# Which biaxial strain in the (001) plane gives Fe2Co3Cu3 (P4mm) the mean nearest-neighbour distance I want

At which biaxial strain in the (001) plane does the mean nearest-neighbour distance of Fe2Co3Cu3 (P4mm) reach 2.496 Å, within 0.001 Å? I answered this with EAM calculations in LAMMPS. Runs are possible at 0, +1.2, +2.4 and +3.6 % and at no other settings.

At +3.6 % the result is 2.491 Å. Since the starting setting was already an extreme one and the result was too low, I could only move in one direction. The next run, with +2.4 %, gives 2.498 Å. Between +2.4 % and +3.6 % there is no further setting to try, and neither result is close enough to 2.496 Å. The nearer of the two is +2.4 %, at 2.498 Å. If the result changed linearly between them, the target would be reached near +2.7 %.